## The Young's modulus of crystals that contain titanium: looking for a match

Here, 10 crystals that contain titanium are candidates for a Young's modulus of 173 GPa, with a tolerance of 8 GPa. Their Young's moduli are calculated singly with PET-OMat-S, run in UPET, until one fits.

Each candidate's formation energy is known from earlier work of this kind and is shown in the following table.

```
candidate           formation energy (eV/atom)
Ti3VSi8 (Cm)                           -0.4905
TiSn3Te4S4 (R3m)                       -0.4141
Ti2Pt2SiGe (P-4m2)                     -0.9135
HfTi7N8 (P2/m)                         -1.7767
Hf2Ti5N7 (C2/m)                        -1.7758
TiAlMoC (P-3m1)                        -0.4926
Ti2BrN (P-6m2)                         -0.9222
HfTi2N3 (P-3m1)                        -1.7744
Ti4FeCo3 (Im-3m)                       -0.4007
TiCuW (P4/nmm)                         -0.1279
```

Earlier results for crystals that contain titanium show that those with a higher formation energy mostly have a lower Young's modulus, and this guides the choice among the candidates. For HfTi2N3, the first crystal examined, the result is 370 GPa. Too high, then. Moving to a higher formation energy leads to TiAlMoC (-0.4926 eV/atom), for which the calculation returns 275 GPa. Since the value is too high, the next candidate should have a higher formation energy. Ti4FeCo3, with -0.4007 eV/atom, gives 172 GPa. With this value close to 173 GPa, the search has found its crystal after three runs.